Which of these 9 crystals of space group Cm has a band gap of 0.23 eV, within 0.04 eV? The band gap is calculated with PBE in CP2K, one candidate at a time. The structures used here come from an earlier relaxation with LDA. To guide the choice, the mean atomic mass is known for all candidates:

```
candidate,mean atomic mass (u)
NbWCN,75.69
GaInSe3,84.29
La3ScO6,55.77
TaNbWAsP2,99.09
HfSiC2,57.65
AlIn2As2P,72.91
GaInTe3,113.47
Mn2MoSnO7,39.68
GaInS3,56.14
```

As a guide, earlier results show that crystals of space group Cm with a higher mean atomic mass mostly have a smaller band gap. The search starts with La3ScO6, which gives 3.62 eV. That is above the target. Next comes GaInTe3, with a higher mean atomic mass of 113.47 u, and it gives 0.24 eV. The result falls within the tolerance, so this crystal is the answer and no more candidates need checking.